# Which of the crystals of three elements has the wanted effective electron mass

Here the candidates are 12 crystals of three elements, and the target is an effective electron mass of 0.475 mₑ within 0.100 mₑ. We compute it with r2SCAN in the unnamed plane-wave code for one crystal at a time. From earlier calculations we have the following values of band gap for the candidates.

```
candidate           band gap (eV)
Ta5NbO15 (P1)                3.37
Ag3Br2Cl (P-3m1)             1.31
ScAlO3 (R32)                 4.98
Hf3Ge3N8 (Cc)                2.88
SnSiO4 (Pc)                  3.49
Al6SbAs5 (P3m1)              0.87
Zn5Te3S2 (R3m)               0.79
MoTeO6 (Cmmm)                1.44
CsNa3S2 (C2/m)               2.43
Ca2PtO4 (Pbam)               1.41
CaAg2O2 (I4_1/amd)           1.65
TiSiO4 (P6_3mc)              4.57
```

Earlier results for crystals of three elements show that those with a larger band gap mostly have a larger effective electron mass. We use this to decide which candidate to try next. The first calculation, for ScAlO3, gives 2.015 mₑ. The value exceeds the target. Next is CsNa3S2, with a smaller band gap, namely 2.43 eV. The calculation gives 0.357 mₑ. A linear estimate from the last two points suggests a band gap near 2.61 eV. The closest remaining candidate is Hf3Ge3N8, at 2.88 eV, which gives 0.528 mₑ. We have found the crystal we were looking for, after three runs.